Target Debye temperature of GaSb (zinc blende): search over share of Sb replaced by P

At which share of Sb replaced by P does the Debye temperature of GaSb (zinc blende) reach 363.43 K, within 9.00 K? This is determined by calculations with PBE+D3 in CP2K. No settings other than 0, 25, 75 and 100 % were considered in the calculations.

A first run is made at 100 %. It gives 423.93 K. The extreme setting used first gave too high a value. Consequently, only the settings on one side were left to be tried, and the run with 75 % followed, yielding 363.99 K. This value lies within the tolerance, so the search was concluded after two runs.